Our goal is a Fermi velocity of 2.397 ×10⁵ m/s, within 0.200 ×10⁵ m/s, among 9 crystals of three elements. We run AM05 in SIESTA on one candidate at a time.

From earlier calculations we already know the mean nearest-neighbour distance of every candidate. The values are collected here:

```json
[
  {"candidate": "Cu2NCl", "structure": "P3m1", "mean nearest-neighbour distance (Å)": 1.99},
  {"candidate": "InAgSb2", "structure": "C2/m", "mean nearest-neighbour distance (Å)": 3.00},
  {"candidate": "CdCuS2", "structure": "P3m1", "mean nearest-neighbour distance (Å)": 2.33},
  {"candidate": "Ti2CuMo", "structure": "Heusler", "mean nearest-neighbour distance (Å)": 2.66},
  {"candidate": "Ga2SbN", "structure": "P3m1", "mean nearest-neighbour distance (Å)": 2.16},
  {"candidate": "Ni2CuSn", "structure": "Heusler", "mean nearest-neighbour distance (Å)": 2.56},
  {"candidate": "CuScO2", "structure": "P4/mmm", "mean nearest-neighbour distance (Å)": 2.03},
  {"candidate": "CdSiN2", "structure": "R-3m", "mean nearest-neighbour distance (Å)": 1.81},
  {"candidate": "LiInO", "structure": "P4/mmm", "mean nearest-neighbour distance (Å)": 2.16}
]
```

Within crystals of three elements, earlier results link the two properties. Crystals with a larger mean nearest-neighbour distance mostly have a higher Fermi velocity, and we pick the next candidate with this in mind.

For InAgSb2, the first crystal we try, the result is 10.268 ×10⁵ m/s. Since the result is too high, the next candidate should have a smaller mean nearest-neighbour distance. We take CdSiN2 (1.81 Å) and get 2.475 ×10⁵ m/s. Its value is close enough to 2.397 ×10⁵ m/s, which makes it the crystal we wanted. The search took two runs.